A series of PBEsol calculations with SIESTA was used to identify the share of Zn replaced by Cd at which the lattice parameter b of MgZnSeS (R3m) comes to 4.1850 Å, within 0.0090 Å. Calculations are available only at the following settings: 0, 33.3, 66.7 and 100 %.

The first setting, 33.3 %, gives a value of 4.0617 Å. The value falls short of the target. To establish the direction of change, a second calculation was performed at 0 %, yielding 4.0009 Å. Since the last step increased the deviation, we turned to the other side, at 66.7 %, which gives 4.1237 Å. Drawing a straight line through the two most recent runs gives an estimate of about 100 %. The nearest setting available is 100 %, which yields 4.1823 Å. At 100 %, the result of 4.1823 Å lies within the tolerance, and the search ends after four runs.